## Maximum atomic spin moment of MnFe2 (C2/m) as a function of biaxial strain in the (010) plane

For MnFe2 (C2/m), the biaxial strain in the (010) plane is sought at which the maximum atomic spin moment equals 1.229 μB to within 0.010 μB. The runs are done with PBEsol in GPAW. Runs are available only at -2.4, -1.6, -0.8 and 0 %.

The first run, at 0 %, gives 1.364 μB. The starting setting lay at the limit of the range, and its value exceeded the target. All remaining candidates lay on one side of it. -0.8 % was tried next and gave 1.302 μB. A linear estimate points to roughly -1.74 %, so the next run is at the nearest setting, -1.6 %. It gives 1.234 μB. This lies within the tolerance of the target, so the search ends.